# Search over the biaxial strain in the (001) plane for a target band gap of Bi4PIO4 (C2/m)

The biaxial strain in the (001) plane at which the band gap of Bi4PIO4 (C2/m) reaches 0.25 eV, within 0.01 eV, is sought by calculations with revPBE+D3(BJ) in SIESTA. Prior to these calculations, the structures had been relaxed with PBEsol. Calculations are available for -0.75, 0, +0.75 and +1.5 % only.

Starting at 0 %, a value of 0.30 eV is obtained. The value exceeds the target, but the direction of change cannot be told from a single run. A further run at +0.75 % gives 0.34 eV. A linear estimate from the last two runs places the target at about −0.94 %, so the nearest available setting, −0.75 %, is used. It gives 0.25 eV. This is within the tolerance, and the search is ended.